Which of 14 films with (100) faces has an ionisation energy of 7.9 eV, within 0.2 eV? To find out, we calculate the ionisation energy for one candidate after another with LDA in SIESTA. From previous calculations we already know the mean nearest-neighbour distance of each candidate. These values are listed here.

| candidate | crystal structure | film | mean nearest-neighbour distance (Å) |
|---|---|---|---|
| Sc5InN6(100) | C2/m | 6.8 Å | 2.19 |
| TiO2(100) | Pbcn | 9.2 Å | 1.84 |
| GaInTe5(100) | I-4 | 11.9 Å | 2.70 |
| ZnO(100) | P4_2/mnm | 11.0 Å | 1.89 |
| HfWO4(100) | P4/nmm | 3.5 Å | 1.97 |
| Al2Ga2In2As3P3(100) | – | 8 Å, P at the surface | 2.41 |
| Cd2TeSe(100) | Pmn2_1 | 4.5 Å | 2.62 |
| Ga2O3(100) | C2/m | 17.9 Å | 1.86 |
| K5Ba2Sb3(100) | I4/mmm | 11.6 Å | 3.41 |
| Al2Ga2In2Sb3As3(100) | – | 8 Å, Sb at the surface | 2.51 |
| HfTiO4(100) | I-4m2 | 3.9 Å | 1.88 |
| SnO2(100) | rutile | 7.1 Å | 2.04 |
| SrCu2S2(100) | I4/mmm | 11.2 Å | 2.39 |
| CaMnO3(100) | Pnma | 7.9 Å | 1.90 |

The choice is guided by a pattern seen in earlier results for films with (100) faces: a larger mean nearest-neighbour distance mostly comes with a lower ionisation energy.

Starting with Ga2O3(100), the ionisation energy is 7.4 eV.

Below target. The next choice is TiO2(100), with a smaller mean nearest-neighbour distance of 1.84 Å. Its result is 8.0 eV.

This crystal therefore fulfils the search, which ends after two runs.